Using PBE+D3(BJ) in VASP 6.6.1, the number of layers was adjusted from run to run to bring the electron affinity of AlCl3 (C2/m) to 2.560 eV, within 0.010 eV. The available settings are limited to 1, 2, 3 and 5 layers.

Run 1 is at 2 layers and gives 2.463 eV. As the result falls short of the target and one run cannot indicate the way to go, a further calculation is done at 3 layers, with a result of 2.515 eV.

The last step went in the right direction but not far enough, so the next run is at 5 layers, further on. It gives 2.554 eV. The value is accepted, being within the tolerance, and the search ends.